A target effective hole mass among crystals that contain strontium

Here are 11 crystals that contain strontium. We want one whose effective hole mass comes to 1.04 mₑ, within 0.04 mₑ. Candidates are calculated one after another with SCAN in VASP. The band gap of every candidate is known from previous calculations. Here they are.

```
candidate  structure  band gap (eV)
Sr2ZrHfO6      Fm-3m          4.053
SrTiAl2O6     P4/mmm          0.520
Sr4TeS3        Pm-3m          2.610
SrTe       rock salt          2.133
SrNiWPbO6      F-43m          2.475
Sr3Hf2O7      I4/mmm          4.235
SrTiAl2O6      I-42m          1.689
Sr3PbO4        Pm-3m          1.743
SrZrAl2O6      I-42m          3.245
SrMgC4          Cmmm          2.293
BaSrTi2O6       Pmm2          2.426
```

Among crystals that contain strontium, a larger band gap usually goes with a larger effective hole mass. The search uses this as a guide. The first calculation is for SrTe. It yields 0.38 mₑ. That is too low, so the next candidate should have a larger band gap. The choice is Sr2ZrHfO6, whose band gap is 4.053 eV. It gives 1.26 mₑ. A straight line through the last two results puts the target at a band gap of about 3.573 eV. Of the candidates left, SrZrAl2O6 comes nearest, at 3.245 eV. It gives 1.01 mₑ. The result falls within the tolerance. This is the crystal the search set out to find.